## Matching a desired elastic constant C13 within crystals of space group P4/mmm that contain ruthenium

Which of 13 crystals of space group P4/mmm that contain ruthenium has an elastic constant C13 of 173.4 GPa, within 4.0 GPa? To answer this, the elastic constant C13 is calculated candidate by candidate at the PBE level using VASP.

For each candidate, the formation energy is already available from earlier calculations and is reported below.

```
candidate  formation energy (eV/atom)
ScHfRu2                         -0.70
TaAlRu2                         -0.66
TaNi2Ru                         -0.32
ZrRuSi2                         -0.40
TaCo2Ru                         -0.21
CuRu3                            0.23
Hf2NiRu                         -0.59
TaCoRu2                         -0.19
NiRuSi4                         -0.35
Al2RhRu                         -0.89
CoRu2W                          -0.02
NbCoRu2                         -0.15
Al2NiRu                         -0.69
```

The choice of candidates is guided by the observation, from earlier results for crystals of space group P4/mmm that contain ruthenium, that a higher formation energy tends to coincide with a higher elastic constant C13.

The initial calculation, for Al2NiRu, returns an elastic constant C13 of 114.7 GPa. As this falls short of the target, a crystal with a higher formation energy is chosen next: TaNi2Ru, with -0.32 eV/atom, which gives 173.3 GPa. This crystal thus satisfies the target, and the search ends after two runs in total.